Calculations at the HSE06@PBE level in GPAW are used here to find at which strain along [111] under uniaxial stress the minimum direct gap of ZnAl2O4 (spinel) equals 5.850 eV, within 0.010 eV. Relaxation of the structures had been done with PBEsol before this step. We can run the calculations at 0, +0.75, +1.5 and +2.25 %, and at no other settings.

A first run at 0 % comes out at 5.915 eV. Starting from an end setting gave a result that is too high. The search therefore proceeds in the one direction left open, to +1.5 %, where the result is 5.782 eV. From the last two runs, a straight line puts the target at about +0.73 %. Closest to that is +0.75 %, with a result of 5.851 eV. Here the result falls within the tolerance around the target 5.850 eV, and the search ends.